# Selection from crystals that contain tin by elastic constant C13

To find which of 9 crystals that contain tin reaches an elastic constant C13 of 17.8 GPa within 3.0 GPa, the elastic constant C13 is calculated for one candidate after another with SevenNet-0 in SevenNet.

Candidates and their mean nearest-neighbour distance, from prior calculations:

| candidate | mean nearest-neighbour distance (Å) |
|---|---|
| SrCa6Sn (P4/mmm) | 3.594 |
| SnPb6Se7 (R-3) | 3.084 |
| Ca2Hg3Sn (R-3m) | 3.184 |
| Cs2SnPbF6 (P4/mmm) | 2.608 |
| BaHfSnPbO6 (P4/mmm) | 2.249 |
| Sr2TaSnO6 (P4/mmm) | 2.211 |
| MoSn3TeS7 (R3m) | 2.538 |
| In2CuSnO6 (P-6m2) | 2.029 |
| SiGeSnPb (P-4m2) | 2.679 |

The choice follows a trend seen in earlier results for crystals that contain tin: where the mean nearest-neighbour distance is larger, the elastic constant C13 is mostly lower. Run 1 is Sr2TaSnO6. Its elastic constant C13 is 61.8 GPa. To bring the value down, SnPb6Se7 is taken next, with a larger mean nearest-neighbour distance of 3.084 Å. It gives 35.2 GPa. Too high. The next choice is Ca2Hg3Sn, whose mean nearest-neighbour distance is larger at 3.184 Å. It yields 32.6 GPa. This is too high, so the next candidate has a larger mean nearest-neighbour distance: SrCa6Sn, with 3.594 Å. It gives 16.4 GPa. It matches the target of 17.8 GPa. Search complete after four runs.